Our task is to find, among 10 crystals of space group R3m that contain phosphorus, a crystal whose mean nearest-neighbour distance equals 2.4758 Å within 0.0200 Å. Calculations with WC in SIESTA are carried out for one candidate at a time.

The known values of the mean atomic mass for the candidates are given in the following table.

| candidate | mean atomic mass (u) |
|---|---|
| B5Sb2P3 | 39.0 |
| In2AsP | 83.9 |
| InBP2 | 46.9 |
| ZnAlPSe | 50.6 |
| Al2AsP | 40.0 |
| AlGa6As3P4 | 56.7 |
| ZnGaPS | 49.5 |
| GaInP2 | 61.6 |
| Li2ZnCdP2 | 42.3 |
| Ga3In2Sb4P | 95.7 |

For crystals of space group R3m that contain phosphorus, earlier results indicate that the mean nearest-neighbour distance is mostly larger where the mean atomic mass is higher. The choice of candidate is guided accordingly.

We begin with ZnGaPS, for which the calculation gives 2.3417 Å.

The result falls short of the target. We therefore turn to GaInP2, whose mean atomic mass is higher at 61.6 u, and obtain 2.4186 Å.

The value lies below the target, which points to a crystal with a higher mean atomic mass. For In2AsP, with 83.9 u, the result is 2.5879 Å.

Let us summarize the search. Following its rule and the results gathered, one expects the desired crystal to have a mean atomic mass no lower than 61.6 u and no higher than 83.9 u. Inspection of the remaining candidates shows that none has a mean atomic mass in this interval, so the search yields no crystal. For comparison, GaInP2 gave the closest value, 2.4186 Å, over the three runs carried out.